**Finding the pressure at which La2MgTiO6 (P2_1/c) reaches the wanted band gap**

The task was to find, by calculation with LAK in VASP, the pressure at which La2MgTiO6 (P2_1/c) has a band gap of 3.93 eV within 0.01 eV. The structures used here come from an earlier relaxation with PBE, not with the method used for these values. I should say that runs are possible at 0, 3, 6, 9 and 12 GPa and at nothing in between.

The first run was at 3 GPa, with a result of 3.85 eV.
That is too low, and from one run alone it isn't clear which way to go, so the second run was at 9 GPa. It gave 3.91 eV.
The linear estimate from the two latest runs is about 11.0 GPa. At 12 GPa, the nearest setting available, the result was 3.94 eV.
This result is close enough to 3.93 eV, so no further runs are needed. The search took three runs in total.